The mean nearest-neighbour distance of ZnCdSe2 (P3m1) was to be brought to 2.5063 Å, within 0.0010 Å, by choice of the share of Cd replaced by Mg. The runs used PET-MAD-S 1.6 in UPET. Only the settings 0, 25, 50, 75 and 100 % were available for the runs.

At 75 %, the first run gave 2.4913 Å. The value was too low. With only one run, the direction was unknown, so a second run followed at 25 %, giving 2.5005 Å. The direction was right but the step too short. The next run, at 0 %, gave 2.5068 Å. This was close enough to 2.5063 Å, and the search was closed after three runs. Interpolating between the runs gave about 2.0 % for exactly 2.5063 Å.